The aim is to find, among 13 crystals that contain phosphorus, one with an elastic constant C44 of 110.8 GPa, within 6.0 GPa. Candidates are calculated one by one with LDA in CP2K 2026.2. The volume per atom of each candidate is known from previous calculations:

```json
[
  {"candidate": "AlB2AsP2", "structure": "I-4m2", "volume per atom (Å³)": 14.6},
  {"candidate": "GaBP2", "structure": "P-4m2", "volume per atom (Å³)": 15.2},
  {"candidate": "Al2InAsP2", "structure": "I-4m2", "volume per atom (Å³)": 22.3},
  {"candidate": "AlIn3P4", "structure": "P-4m2", "volume per atom (Å³)": 23.6},
  {"candidate": "B3PN2", "structure": "I-4m2", "volume per atom (Å³)": 7.4},
  {"candidate": "Zn2PBr", "structure": "P-6m2", "volume per atom (Å³)": 21.1},
  {"candidate": "Ga2PBr", "structure": "R3m", "volume per atom (Å³)": 24.8},
  {"candidate": "BP", "structure": "R3m", "volume per atom (Å³)": 15.4},
  {"candidate": "Zn2GaPN4", "structure": "I-4", "volume per atom (Å³)": 10.4},
  {"candidate": "Al2AsP", "structure": "P3m1", "volume per atom (Å³)": 21.1},
  {"candidate": "ZnSnAsP", "structure": "P3m1", "volume per atom (Å³)": 22.9},
  {"candidate": "Ga2CuPS2", "structure": "I-4m2", "volume per atom (Å³)": 18.5},
  {"candidate": "AlB3P2N2", "structure": "P-6m2", "volume per atom (Å³)": 12.8}
]
```

Earlier results for crystals that contain phosphorus show that those with a larger volume per atom mostly have a lower elastic constant C44. This guides the choice.

The search starts with Ga2CuPS2, which gives 57.8 GPa.

The result falls short of the target. Next is a crystal with a smaller volume per atom, GaBP2 (15.2 Å³), which gives 105.2 GPa.

This is the crystal sought, and the search ends.